# Adjustment of pressure to a target mean nearest-neighbour distance in GaInAg2S4 (I-4)

This section determines, by calculation with PBE in ABINIT, the pressure that gives GaInAg2S4 (I-4) a mean nearest-neighbour distance of 2.3743 Å to within 0.0040 Å. At settings other than 0, 1, 2 and 4 GPa, no runs could be done.

The first run, at 0 GPa, gives 2.4062 Å. The current result is too high, and pressure usually brings the atoms closer together. This fixes the side on which the next setting is chosen. At 2 GPa the calculation gives 2.3826 Å. Since the result moved toward the target without reaching it, the next run is made further on, at 4 GPa. It yields 2.3622 Å. The search ends without a setting that satisfies the tolerance. The results for 2 GPa and 4 GPa, which are neighbours in the available range, enclose the target of 2.3743 Å. The closer one belongs to 2 GPa and equals 2.3826 Å. The linear estimate for the target is 2.8 GPa.